## How the biaxial strain in the (001) plane must be set to reach the wanted mean nearest-neighbour distance in Ti3VC2N2 (Cm)

Find the biaxial strain in the (001) plane that brings the mean nearest-neighbour distance of Ti3VC2N2 (Cm) to 2.0927 Å within 0.0020 Å. Calculations use PW91 in SIESTA. The available settings are -3.6, -2.4, -1.2 and 0 %. Runs cannot be performed anywhere else.

The first run, at 0 %, gives 2.1019 Å. So far the result is too high, and stretching a crystal usually moves its atoms apart. This points to -1.2 %, where we obtain 2.0918 Å. The target of 2.0927 Å is met at -1.2 % (2.0918 Å), after two runs. By interpolation, the setting for exactly 2.0927 Å is about -1.09 %.